For 10 crystals of space group C2, the band gap is calculated successively with r2SCAN in GPAW until one is found with a value of 2.33 eV, within 0.10 eV.

Earlier calculations provide the mean nearest-neighbour distance of each candidate, as listed in the following table.

| candidate | mean nearest-neighbour distance (Å) |
|---|---|
| Ti2AlSi2Ge | 2.580 |
| ZrWSi2Ge2 | 2.574 |
| Al3GaOs2 | 2.581 |
| TiTaSi2Ge2 | 2.577 |
| Li2Ga2TeSe3 | 2.477 |
| TiNbSi2Ge2 | 2.582 |
| AlGaCu2Te2Se2 | 2.474 |
| Al2B3Sb5 | 2.367 |
| ZrSi2GeO8 | 1.666 |
| KInP2S7 | 2.212 |

For crystals of space group C2, the band gap has been found in most cases to decrease as the mean nearest-neighbour distance increases, which informs the selection of the next candidate.

The first candidate is ZrSi2GeO8, and its band gap comes out at 5.25 eV. As the result is too high, KInP2S7 is chosen next, its mean nearest-neighbour distance of 2.212 Å being larger. It produces 2.53 eV. The value lies above the target. The next candidate is therefore Al2B3Sb5, with a larger mean nearest-neighbour distance of 2.367 Å, and its calculation yields 0.90 eV. The search ended without a match. The results obtained and the rule that guided the search indicate that the sought crystal would have a mean nearest-neighbour distance between 2.212 Å and 2.367 Å, yet none of the remaining candidates falls within that range. The closest result was that of KInP2S7, at 2.53 eV.